Here the search runs over crystals, not settings: 8 point defects in crystals that contain nitrogen, each calculated in turn with PET-OMat-S in UPET, until one has a defect formation energy of 2.81 eV within 0.10 eV.

Earlier calculations give the outward shift of the neighbours of each candidate:

```
candidate   crystal structure                                                                defect  mean outward shift of neighbours (Å)
BaC2S2N2                 C2/c                                           C vacancy, cell of 27 atoms                                 −0.08
NaNO3                    R-3c                                          Na vacancy, cell of 39 atoms                                  0.14
Si3GeSn2N8                 Pm                             N vacancy (site 3 of 8), cell of 27 atoms                                  0.04
BN                     Cmc2_1  N vacancy, +1% biaxial strain in the (11-20) plane, cell of 31 atoms                                  0.05
Al2PN                    P3m1                                    Al-on-P antisite, cell of 36 atoms                                  0.07
Ge4SN4O                    Cm                            Ge vacancy (4-fold site), cell of 29 atoms                                  0.09
Nb4CN3                   Fmm2                    Nb vacancy (next to 2 C and 4 N), cell of 23 atoms                                  0.11
HfTiNbN3                 Imm2                             N vacancy (site 2 of 3), cell of 29 atoms                                  0.03
```

For point defects in crystals that contain nitrogen, earlier results suggest that the defect formation energy is mostly higher when the outward shift of the neighbours is larger. We let this guide the search.

Starting with the Al-on-P antisite in Al2PN, we get a defect formation energy of 2.95 eV.

To come down, we choose the N vacancy in BN, whose outward shift of the neighbours is smaller, at 0.05 Å. Its result is 5.63 eV.

This is a step in the wrong direction: the N vacancy in BN breaks the rule of thumb. More than outward shift of the neighbours matters here, and we keep looking. Since the value is too high, the next candidate has a smaller outward shift of the neighbours: the C vacancy in BaC2S2N2 with −0.08 Å, giving 2.15 eV.

The result is below the target, so we move to a larger outward shift of the neighbours. The crystal the N vacancy in HfTiNbN3, at 0.03 Å, gives 2.75 eV.

This is the crystal we were looking for.